**Selecting among crystals of space group Amm2 by their effective electron masses**

Among 13 crystals of space group Amm2, I look for an effective electron mass of 0.18 mₑ within 0.02 mₑ. Each candidate is calculated in turn with PBE in the unnamed code. I start from the band gap values of the candidates, known from earlier calculations and collected in the following table.

| candidate | band gap (eV) |
|---|---|
| SiSn3C4 | 0.95 |
| MgZnSn4O10 | 1.29 |
| K5LiS6 | 1.34 |
| ZnCd3SeS3 | 1.01 |
| MgZnCd2S2O2 | 1.09 |
| AlGa3P4 | 1.55 |
| Zr2HfSiO8 | 3.54 |
| NaYZr2O6 | 3.44 |
| MgZnGe4O10 | 1.66 |
| Zr3TiS8 | 0.50 |
| MgZnSi4O10 | 3.66 |
| CsK5S6 | 1.48 |
| Hf2SnPbO6 | 2.35 |

I guide the selection by a trend seen in earlier results for crystals of space group Amm2: a larger band gap mostly comes with a larger effective electron mass.

ZnCd3SeS3 is calculated first and gives 0.11 mₑ. Since the value is too low, the next candidate should have a larger band gap. I take CsK5S6 (1.48 eV), which yields 0.54 mₑ. A straight line through the last two results puts the target at a band gap of about 1.09 eV. Of the remaining candidates, MgZnCd2S2O2 (1.09 eV) comes closest and gives 0.17 mₑ. The value agrees with 0.18 mₑ within the tolerance, so this crystal is the answer to the search.